# Tuning the minimum direct gap of WO3 (ReO3 type) by biaxial strain in the (111) plane

This section determines, by PBEsol calculations in VASP 6.6.1, the biaxial strain in the (111) plane that brings the minimum direct gap of WO3 (ReO3 type) to 1.53 eV within 0.01 eV. Runs can be performed at 0, +1.2, +2.4 and +3.6 %, and at no other setting.

The first run, at +3.6 %, gives 1.32 eV. An extreme setting was used first and gave a value below the target. The search is thus confined to the settings on the opposite side, of which +1.2 % is taken next. It yields 1.53 eV. With this result the target of 1.53 eV is reached within the tolerance, and the search stops.